## Tuning the volume per atom of V2O5 (I4/mmm) through the pressure

The question is at which pressure the volume per atom of V2O5 (I4/mmm) reaches 15.4 Å³, within 0.1 Å³. It is answered by PBE calculations in VASP 6.6.1. Only the settings 0, 2.5, 5 and 10 GPa can be used for the runs.

At 0 GPa, a value of 15.6 Å³ is found in the first run. Because pressure lowers the volume per atom, a value that is too high indicates on which side the next setting should lie. The setting 5 GPa was taken and yielded 15.0 Å³.

The last two runs are joined by a straight line, which meets the target at about 1.7 GPa. The nearest setting, 2.5 GPa, gives 15.3 Å³. With this, the target of 15.4 Å³ is met within the tolerance, and the search is ended.

The runs are summarised below in the order in which they were made.

| pressure (GPa) | volume per atom (Å³) |
|---|---|
| 0 | 15.6 |
| 5 | 15.0 |
| 2.5 | 15.3 |